The question here is at which strain along [11-20] under uniaxial stress the minimum direct gap of Li2ZrN2 (P-3m1) reaches 3.723 eV, within 0.006 eV, and we answer it with HSE06@PBE calculations in GPAW. Structure relaxation was done separately with PBEsol before the calculations shown here. Because runs can only be done at -1, 0, +1 and +2 %, the question has to be settled at one of these settings.

At 0 %, the first calculation yields 3.707 eV. The value is too low, and one run cannot show which direction helps, so we add a run at +1 %, giving 3.726 eV. This lies within the tolerance of the target, so the search ends here, after two runs.